Calculations with PBE+D3(BJ), carried out in VASP 6.6.1, are used to find the pressure at which NbCl4 (C2/m) has a lattice parameter a of 11.4392 Å, to within 0.0200 Å. At settings other than 0, 0.5, 1 and 2 GPa, no runs could be done.

A first run is made at 0 GPa. It gives 11.7448 Å. The current result is too high, and pressure usually shortens the lattice parameters. This fixes the side on which the next setting is chosen. At 0.5 GPa the calculation gives 11.5795 Å. A straight line through the last two runs reaches the target at about 0.92 GPa. The nearest available setting is 1 GPa, which gives 11.4525 Å. This lies within the tolerance, and the search ends after three runs.